**Screening crystals that contain magnesium by bulk modulus**

Which of 9 crystals that contain magnesium has a bulk modulus of 129.33 GPa, within 3.00 GPa? We calculate the bulk modulus for one candidate at a time, with PBE in the unnamed code.

Each candidate's formation energy is known from earlier calculations and is shown below.

| candidate | structure | formation energy (eV/atom) |
|---|---|---|
| MgGeSn2O6 | R3 | −1.6289 |
| MgCd2Se2S | I-4m2 | −0.8434 |
| Mg2CdHgSe4 | Pmm2 | −0.8294 |
| MgHfTlAg | F-43m | 0.0474 |
| Sr2MgReO6 | Fm-3m | −2.4648 |
| MgCdSn2O6 | R3 | −1.7234 |
| MgScTlAg | F-43m | −0.2505 |
| Mg3Sn | Cmmm | −0.0873 |
| Mg6Zn2CN | P4/mmm | −0.0707 |

We can use a trend from earlier results: in crystals that contain magnesium, a higher formation energy usually comes with a lower bulk modulus.

1. The first candidate is MgScTlAg, with a bulk modulus of 63.75 GPa.
2. Since the value is too low, the next candidate has a lower formation energy: MgGeSn2O6 with −1.6289 eV/atom, giving 118.09 GPa.
3. A straight line through the last two results puts the target at a formation energy of about −1.9140 eV/atom. Of the crystals left, MgCdSn2O6 (−1.7234 eV/atom) comes nearest, and it gives 131.38 GPa.

This is the crystal we were looking for.